## The bulk modulus across crystals that contain palladium and the crystal closest to a target

Target: a bulk modulus of 164 GPa, with a tolerance of 6 GPa, from a pool of 13 crystals that contain palladium. We calculate candidates one by one with PBE in VASP 6.6.1.

We already have the formation energy for all candidates from earlier calculations. Here they are.

| candidate | structure | formation energy (eV/atom) |
|---|---|---|
| NiPdBi2 | P-3m1 | -0.1601 |
| AlInPd | half-Heusler | -0.4303 |
| Na2PdAs2 | Cmcm | -0.4419 |
| PdSb | NiAs type | -0.4296 |
| Ba2NaLiPd2H6 | P-3m1 | -0.4255 |
| CdPdO2 | Pmna | -0.7335 |
| ScPd3 | Cu3Au type | -0.8397 |
| PdSi | P2_13 | -0.3692 |
| FePd | P4/mmm | -0.0555 |
| PdIr | P4/mmm | 0.1853 |
| FeNiPdPt | Pmmm | -0.1440 |
| MnAlNiPd | P4mm | -0.4494 |
| CoPdSi | half-Heusler | -0.3910 |

Earlier results for crystals that contain palladium show that those with a higher formation energy mostly have a higher bulk modulus. We use this to choose the next candidate.

For Ba2NaLiPd2H6, the first candidate, the bulk modulus is 36 GPa. Too low. We move to a higher formation energy and take PdIr, with 0.1853 eV/atom, which gives 255 GPa. Fit a straight line to the last two results and the target falls at a formation energy of roughly -0.0685 eV/atom. We take FePd, with -0.0555 eV/atom, and get 168 GPa. That is close enough to 164 GPa. This crystal is the answer, and the search took three runs.